Which thickness of a film with (11-20) faces gives CoPtO2 (R-3m) a net spin moment per atom of 0.139 μB, to within 0.008 μB? This is determined by calculations with LDA in SIESTA. All calculations start from structures previously relaxed with PBEsol. Calculations are limited to 4.2, 5.6, 7 and 8.4 Å.

Starting at 4.2 Å gives 0.296 μB. Too high at the extreme setting, so the next run moves inward. At 7 Å the result is 0.171 μB.

Not yet far enough. The search continues to 8.4 Å, where the result is 0.135 μB. This is within the tolerance, and the search ends after three runs.